**Screening of crystals of space group R-3 for a target volume per atom**

Among 9 crystals of space group R-3, the one with a volume per atom of 10.47 Å³, within 0.10 Å³, is sought. The volume per atom is calculated for one candidate at a time with PBEsol in GPAW 26.7.0.

The mean atomic mass of each candidate is already known and is listed in the following table.

```json
[
  {"candidate": "La4Ti3O12", "mean atomic mass (u)": 46.9},
  {"candidate": "NaY2FeO6", "mean atomic mass (u)": 35.3},
  {"candidate": "ZnMoO3", "mean atomic mass (u)": 41.9},
  {"candidate": "ZnPtF6", "mean atomic mass (u)": 46.8},
  {"candidate": "MnGeO3", "mean atomic mass (u)": 35.1},
  {"candidate": "WTeO6", "mean atomic mass (u)": 50.9},
  {"candidate": "Li2NbBiSe6", "mean atomic mass (u)": 79.0},
  {"candidate": "SiSnPb2O6", "mean atomic mass (u)": 65.7},
  {"candidate": "TlAgGe2O6", "mean atomic mass (u)": 55.4}
]
```

Among crystals of space group R-3, earlier results indicate that the volume per atom is mostly larger where the mean atomic mass is higher. This trend was used in selecting candidates. Starting with Li2NbBiSe6, a value of 22.22 Å³ is obtained. A crystal with a lower mean atomic mass is required because the result lies above the target. NaY2FeO6, with a mean atomic mass of 35.3 u, is calculated next and gives 11.70 Å³. With the result above the target, MnGeO3 is selected next for its lower mean atomic mass of 35.1 u. This yields 10.46 Å³. This crystal is thus the one sought, and no further candidates were calculated. In total, three runs were made.